Using FLEUR with WC, we searched for the pressure that brought the band gap of SiS2 (I-42d) to 2.92 eV, within a tolerance of 0.04 eV. The crystal structures had been relaxed with HSE06 before these calculations. Only the settings 0, 1.5, 3 and 6 GPa were available for the calculations.

At 3 GPa, the initial run resulted in 2.67 eV.
As the value lay below the target and its dependence on the setting was not yet known, a second point at 1.5 GPa was calculated. It gave 2.90 eV.
This met the target of 2.92 eV within the tolerance, completing the search after two runs.